So, for Fe5Co3 (Im-3m): which biaxial strain in the (111) plane brings its volume per atom to 11.353 Å³, to within 0.050 Å³? We'll work it out with PBEsol, using VASP. Keep in mind that the choices are -3, -1.5, 0, +1.5 and +3 %. We can't do a run at any other setting.

First try: 0 %, which gives 11.000 Å³. So far the result is too low. The physics helps here: stretching a crystal usually gives it more volume. Following that, we pick +3 %, which comes out at 11.486 Å³. A linear estimate based on the last two runs says about +2.2 %. The nearest setting we have is +1.5 %, giving 11.236 Å³. At this point there's nothing left to try: +1.5 % and +3 % are neighbours, 11.353 Å³ lies between their results, and both are outside the tolerance. The nearer one is +1.5 %, giving 11.236 Å³. A linear estimate places the target at about +2.2 %.